Share of Cu replaced by Pd and the lattice parameter b of CoNiCu2 (Pmm2)

At which share of Cu replaced by Pd does the lattice parameter b of CoNiCu2 (Pmm2) come to 3.4914 Å, within 0.0050 Å? I used SevenNet-l3i5 calculations in SevenNet 0.13.0 to find out. The answer has to come from runs at 0, 25, 50 and 75 %, as I cannot run at any other setting.

At 25 %, the first run gives 3.5646 Å. Since the result is too high and one run cannot show the direction, I ran a second calculation at 75 %. The result is 3.4695 Å. The target lies between the results at 25 % and 75 %, so I ran 50 %, which lies between them. It gives 3.4936 Å. That result lies close enough to the target of 3.4914 Å, and the search stops after three runs.